**Finding a crystal with a given band gap among crystals of space group Pmn2_1**

Goal: a band gap of 0.71 eV (tolerance 0.06 eV) among 8 crystals of space group Pmn2_1. Method: optB88-vdW in CP2K 2026.2, one candidate per run. Structural relaxation was done separately, with r2SCAN, before these runs. Below, each candidate is shown with its mean atomic mass, known in advance.

```
candidate	mean atomic mass (u)
K3AuSi3Ge	58.9
ZnCdSe2	83.9
ZnCdO2	52.4
PtRu	148.1
ZnCdTe2	108.2
GaHO2	25.7
CdZnS2	60.5
HfTaN	124.5
```

To choose among the candidates, I rely on earlier results for crystals of space group Pmn2_1, which show that those with a higher mean atomic mass mostly have a smaller band gap.

1. I began with GaHO2, whose band gap I calculated as 3.37 eV.
2. Since the value exceeds the target, I took HfTaN, whose mean atomic mass is higher at 124.5 u. The result was 0.00 eV.
3. From a straight line through the last two results, the target lies at a mean atomic mass of about 103.7 u. The run for ZnCdTe2, the nearest remaining candidate at 108.2 u, gave 0.74 eV.

This is the crystal the search was meant to find, and no further candidates need checking.